At which pressure does the volume per atom of SnPBr (P3m1) reach 26.711 Å³, within 0.080 Å³? We answer this with rVV10 calculations in VASP 6.6.1. We can run calculations at 0, 0.5, 1 and 2 GPa, and at no other settings.

The first run, at 0 GPa, gives 27.604 Å³.
It is well established that pressure lowers the volume per atom. With the current value too high, the sensible next choice is 0.5 GPa, and it yields 27.115 Å³.
A linear estimate from the last two results puts the target near 0.91 GPa. We therefore run at 1 GPa, the closest available setting, and obtain 26.731 Å³.
That is within the tolerance, so the search stops here.